A target Debye temperature among crystals of four elements

The aim is to find, among 13 crystals of four elements, a crystal whose Debye temperature comes to 242 K within 20 K. The Debye temperature of one candidate at a time is calculated with PET-OMAD-S in UPET 0.3.1.

Values of the mean nearest-neighbour distance for all candidates, taken from earlier calculations, appear in the following table.

| candidate | mean nearest-neighbour distance (Å) |
|---|---|
| BaSrZr2O6 (P4/mmm) | 2.2405 |
| AlGaIn2P4 (Cm) | 2.4051 |
| TiTa2VC4 (C2/m) | 2.1439 |
| LiGaInPt (F-43m) | 2.7358 |
| Ta2V2CN3 (P-6m2) | 2.0964 |
| Al2GaSbAs2 (Cm) | 2.4897 |
| AlGaBSb3 (Imm2) | 2.4885 |
| HfTi3CN3 (Pm-3m) | 2.1570 |
| Y3Sc2InN6 (P3m1) | 2.3342 |
| Pt2Ir2Si3Ge (Pm) | 2.4144 |
| CaMg2PN (P4/mmm) | 2.3125 |
| YScInN3 (P-3m1) | 2.3097 |
| Hf2Ti2C3N (R3m) | 2.1981 |

Since earlier results for crystals of four elements show that those with a larger mean nearest-neighbour distance mostly have a lower Debye temperature, the mean nearest-neighbour distance served as a guide in choosing the next candidate. For Ta2V2CN3, the first crystal tried, the result is 592 K. Since the value lies above the target, the search moves to a larger mean nearest-neighbour distance and takes Al2GaSbAs2 (2.4897 Å), which yields 316 K. The result is too high. A crystal with a larger mean nearest-neighbour distance is chosen next, namely LiGaInPt, with 2.7358 Å, and the calculation gives 181 K. The search ended after three runs without a match. Taken together, the results so far and the rule that guided the search point to a crystal with a mean nearest-neighbour distance between 2.4897 Å and 2.7358 Å, but none of the untried candidates falls in that range. The closest result was that of LiGaInPt, at 181 K.